The pressure at which Ba4Zr3TiO12 (P4/mmm) has a density of 6.340 g/cm³ (tolerance 0.010 g/cm³) is determined from a series of r2SCAN calculations with VASP 6.6.1. Calculations are available only at 0, 2, 4, 6 and 8 GPa.

Starting at 0 GPa, the value obtained is 6.134 g/cm³. It is known that pressure raises the density. As the value so far is too low, the search continued with 4 GPa. The result was 6.276 g/cm³. The straight line through the previous two results meets the target at roughly 5.8 GPa, so the next run is at 6 GPa, the closest setting available. It gives 6.343 g/cm³. The deviation from the target 6.340 g/cm³ is within the tolerance, so the search stops here.